This search looks for the biaxial strain in the (001) plane that brings the mean nearest-neighbour distance of TiSnPb2O6 (I4mm) to 2.057 Å. A deviation of up to 0.001 Å is accepted. All runs use PBEsol in GPAW. Only the settings -1.5, -1, -0.5 and 0 % were available for the runs.

Run one is at 0 %, with a result of 2.073 Å. The result so far is too high. It is known that stretching a crystal usually moves its atoms apart. The next run therefore uses −1 %. It gives 2.063 Å. A linear estimate from the last two points puts the target near −1.60 %. We run at −1.5 %, the closest setting available. The result is 2.057 Å. This is close enough to the target value of 2.057 Å. The search therefore ends.